# Screening crystals that contain germanium for a specified minimum direct gap

Using rev-vdW-DF2 in VASP, we calculate the minimum direct gap of 15 crystals that contain germanium one after the other until one reaches 1.45 eV within 0.10 eV.

Previous calculations provide the volume per atom of all candidates, and the following table summarizes them.

| candidate | volume per atom (Å³) |
|---|---|
| Ge2NF (Pmn2_1) | 14.685 |
| Mg2GePbO4 (Cm) | 12.889 |
| MgGe2O3 (P4mm) | 15.229 |
| SiGeO4 (P-4m2) | 11.228 |
| ScGe2SbTe5 (P3m1) | 29.166 |
| GePbS2 (Pmc2_1) | 23.317 |
| ZrGeTe4 (Cmc2_1) | 29.567 |
| Ge2SbS2I3 (Cmcm) | 27.992 |
| MgGe2SnO4 (Cm) | 13.911 |
| GeSnBi4Se8 (C2/m) | 27.862 |
| Ge2PBr (Pmn2_1) | 23.425 |
| La2GeCl2 (R-3m) | 30.352 |
| YInGe2Te5 (P3m1) | 30.148 |
| GeSiC2 (P-3m1) | 12.832 |
| CdGe2Cl6 (P-3m1) | 25.378 |

The choice of the next candidate follows a trend seen in earlier results for crystals that contain germanium: a larger volume per atom mostly comes with a smaller minimum direct gap. The search starts with ScGe2SbTe5. Its minimum direct gap is 0.42 eV. The value lies below the target. We therefore choose Ge2PBr, with a smaller volume per atom of 23.425 Å³, and obtain 1.17 eV. Drawing a straight line through the two latest results, we expect the target at a volume per atom of roughly 21.282 Å³. GePbS2, with 23.317 Å³, lies nearest among the rest. It yields 1.25 eV. Since the result falls short of the target, the next candidate has a smaller volume per atom. We take Ge2NF (14.685 Å³) and find 0.85 eV. The result for Ge2NF moves away from the target, against the rule of thumb, so the volume per atom is not all that counts. We continue the search. We are below the target and move to SiGeO4, whose volume per atom of 11.228 Å³ is smaller. This gives 3.18 eV. A linear estimate from the last two results places the target near a volume per atom of 13.795 Å³. We take MgGe2SnO4, the closest of those left at 13.911 Å³, and obtain 1.48 eV. With this crystal the search reaches its goal. It takes six runs in all.